The goal is a minimum direct gap of 1.012 eV for CdSnO3 (R-3), give or take 0.020 eV. The question is what biaxial strain in the (11-20) plane gets there. We use PBE+D3 calculations in CP2K to find out. The structures themselves were not relaxed here. That was done before, with PBEsol. Runs were possible at a fixed set of settings only. These were 0, +1.5, +3 and +4.5 %.

The first run is at 0 %. It gives 1.230 eV. With +1.5 %, the value is 1.121 eV. This setting comes next because the first run, at one end of the range, gave a value that was too high. Only one side was left to try. A linear estimate from the last two results points to about +3.0 %. We run the closest setting, +3 %, and get 1.007 eV. That is within the tolerance, and the search ends.